Among 15 point defects in crystals that contain arsenic, which one has a change in volume per atom of 0.896 %, within 0.200 %? We calculate the change in volume per atom one candidate at a time with PET-MAD-S 1.6 in UPET. From earlier calculations we already know the distance to the site's neighbours of each candidate, which is listed here:

```
candidate    crystal structure                                                              defect  mean distance to neighbours (Å)
Li4Zn4As3P               P-43m                                          Cd-doped, cell of 24 atoms                             2.64
Ga6AsP5                     Pm                                          Al-doped, cell of 24 atoms                             2.38
GaIn3As2N2               P-4m2                                                            12.5% Sn                             2.57
Al5GaAs6                  Pmm2                                                            8.33% Se                             2.56
Al4GaAs5                  Imm2                                                              20% Ge                             2.51
Mg2CdAsP                  P3m1                                          In-doped, cell of 30 atoms                             2.63
Ga3Sb2As                  P3m1                                           P-doped, cell of 24 atoms                             2.42
Al4Ga2As5P                  Cm                                          Si-doped, cell of 36 atoms                             2.39
Al3InAsN3                 P3m1  Zn-doped, +3% biaxial strain in the (0001) plane, cell of 32 atoms                             2.08
Ga4In2Sb5As                 Pm                                                              10% Sn                             2.70
Ga4In2As3P3                 P1                                          Si-doped, cell of 36 atoms                             2.36
GaTlAsP                    R3m                                                              25% Pb                             2.70
Ga4Sb3As                 I-42m                                          Se-doped, cell of 32 atoms                             2.62
Al4SbAsP2                 Pmm2                                          Te-doped, cell of 32 atoms                             2.68
Al4GaSb4As                  Cm                                          Pb-doped, cell of 30 atoms                             2.86
```

Among earlier results for point defects in crystals that contain arsenic, those with a larger distance to the site's neighbours mostly have a larger change in volume per atom, so that is what guides the choice here.

Our first pick is Si-doped Ga4In2As3P3. It comes out at −1.548 %. The value is too low. The next choice is therefore Se-doped Ga4Sb3As, which has a larger distance to the site's neighbours of 2.62 Å, and its result is 0.978 %. That matches the target of 0.896 %, so this is the crystal the search was after.